Matching a required maximum zone-centre phonon frequency without LO shift within a set of crystals that contain indium

This entry documents a search among 11 crystals that contain indium for a maximum zone-centre phonon frequency without LO shift of 635.13 cm⁻¹ (tolerance 20.00 cm⁻¹), evaluating candidates individually with MACE-MPA-0+D3(BJ) in MACE 0.3.16. Each candidate's volume per atom has already been calculated. The values are given in the table below.

| candidate | structure | volume per atom (Å³) |
|---|---|---|
| Lu2GaInO6 | P-3m1 | 13.376 |
| LaInTe3 | P3m1 | 36.910 |
| InBN2 | Pmn2_1 | 9.519 |
| YSc2InN4 | R3m | 12.362 |
| In7BAs2P6 | Pm | 24.523 |
| GaIn3P4 | P-4m2 | 24.492 |
| Ga2In2TeSe3 | P3m1 | 27.844 |
| In4Se3S | Pm | 29.422 |
| LiInSe2 | P-4m2 | 25.425 |
| Ca2In2O5 | Ima2 | 14.357 |
| LuGaIn2O6 | R3 | 12.207 |

For crystals that contain indium, earlier results indicate that volume per atom and maximum zone-centre phonon frequency without LO shift mostly move in opposite directions. Candidates with a larger volume per atom are therefore expected to have a lower maximum zone-centre phonon frequency without LO shift. Calculated first, InBN2 has a maximum zone-centre phonon frequency without LO shift of 825.54 cm⁻¹. To bring the result down, a crystal with a larger volume per atom is chosen, namely Ca2In2O5 at 14.357 Å³, and it yields 627.39 cm⁻¹. This value lies within the tolerance, which identifies the crystal sought. The search stops after two runs.